Searching crystals of space group R3m for a chosen volume per atom

This search runs through 11 crystals of space group R3m, one PBE calculation in GPAW 26.7.0 at a time, until a volume per atom of 22.9 Å³, within 0.9 Å³, turns up. The mean atomic mass of every candidate is already known, as the table below lists.

```
candidate,mean atomic mass (u)
GaAuTeS,106.59
Cu4SnAs10,74.81
Al2PN,24.74
TiTaC,80.28
Hg2BiCl,161.40
Cs2Ba3Sr3,117.58
Bi3Sb5,154.47
GeSn2C,80.52
CdPbTeS,119.82
GaInSbP,84.32
MgIrAs2,91.59
```

The search draws on a trend in earlier results for crystals of space group R3m. Those with a higher mean atomic mass mostly show a larger volume per atom.

The search starts with Al2PN. Its volume per atom is 15.4 Å³. To raise the value, we try Cu4SnAs10, with a mean atomic mass of 74.81 u, which is higher. It returns 23.1 Å³. The result meets the target of 22.9 Å³, so this crystal is the answer.